Searching over the biaxial strain in the (11-20) plane for a wanted mean nearest-neighbour distance of AuSn (NiAs type)

For AuSn (NiAs type), we want to find the biaxial strain in the (11-20) plane at which the mean nearest-neighbour distance comes to 2.8607 Å, within 0.0020 Å. We answer this with calculations using PBEsol in the unnamed plane-wave code. The settings available to us are limited to 0, +1, +2 and +3 %, so the search has to stay within these values.

The first run, at 0 %, gives 2.8157 Å. At this point the result is too low. Here a basic fact helps us: stretching a crystal usually moves its atoms apart. Following it, we choose +1 % for the next run and obtain 2.8296 Å. A linear estimate from the last two runs puts the target at about +3.2 %. The nearest setting we can use is +3 %, which gives 2.8606 Å. This is within the tolerance, so we stop. In total the search needed three runs.